Finding the biaxial strain in the (001) plane that gives CuSbS2O8 (Pm) a chosen density

Using PET-MAD-S 1.6 in UPET, we vary the biaxial strain in the (001) plane for CuSbS2O8 (Pm) until its density comes to 4.131 g/cm³, within 0.007 g/cm³. Runs are possible only at the following settings: -2.4, -1.6, -0.8 and 0 %.

The first run, at 0 %, gives 4.038 g/cm³. Our value is too low. It is known that stretching a crystal usually lowers its density. Following that, we try -1.6 % and obtain 4.131 g/cm³. This result is close enough to 4.131 g/cm³, so we stop here.